For TiCoGe (P-62m), the pressure giving a lattice parameter a of 6.068 Å, within 0.005 Å, was sought. The runs used r2SCAN in VASP. Runs were available for 0, 2.5, 5 and 10 GPa, and only for these.

Starting at 0 GPa, the calculation returned 6.175 Å.

5 GPa was run next and gave 6.116 Å. It lay on the side indicated by physics, since pressure usually shortens the lattice parameters and the value so far had been too high.

Taking a straight line through the previous two runs, the target lay at about 9.1 GPa. 10 GPa was the nearest setting available and gave 6.065 Å.

Since this met the target within the tolerance, the search was complete after three runs.